I wanted the biaxial strain in the (001) plane at which GaN (zinc blende) has a mean nearest-neighbour distance of 1.9680 Å, to within 0.0010 Å. To find it, I ran MACE-MPA-0 in MACE. I have 0, +0.8, +1.6 and +2.4 % to choose from when setting up runs, and nothing in between.

The first run, at +0.8 %, gives 1.9698 Å.

The result so far is too high. Since stretching a crystal usually moves its atoms apart, I moved to 0 %, which gives 1.9649 Å. The two neighbouring settings 0 % and +0.8 % enclose the target of 1.9680 Å, but both results miss it by more than the tolerance. The best I have is +0.8 %, which gives 1.9698 Å. By linear interpolation, the target would sit at about +0.51 %.